# Share of Au replaced by In and the density of states near the Fermi level of Au (bcc)

The share of Au replaced by In required for Au (bcc) to have a density of states near the Fermi level of 0.410 states/eV per atom, within a tolerance of 0.010 states/eV per atom, is found through a series of r2SCAN calculations in VASP. Calculations are available only at the settings 0, 25, 50, 75 and 100 %.

Starting at 25 %, the calculation returns 0.274 states/eV per atom. As the value falls short of the target and the direction of change is not yet known, a further run at 50 % is made. It yields 0.381 states/eV per atom.

Continuing in the same direction, the next run at 75 % gives 0.409 states/eV per atom. The result therefore matches the target of 0.410 states/eV per atom within the tolerance, and no further runs are needed.